We want the pressure that brings the density of NbAu2 (P6/mmm) to 16.058 g/cm³, allowing 0.040 g/cm³ either way. Calculations with PET-OMAD-S in UPET settle this. Calculations are only available at the following settings: 0, 4, 8 and 12 GPa.

The first run, at 12 GPa, gives 16.950 g/cm³. So far the result is too high. We know that pressure raises the density, and that points the search toward 4 GPa. The run with 4 GPa gave 16.372 g/cm³.

Following a straight line through the last two runs, the target falls at about -0.3 GPa. So the next run is at 0 GPa, the nearest available setting, giving 16.054 g/cm³. That is inside the tolerance for a target of 16.058 g/cm³, so we stop after three runs.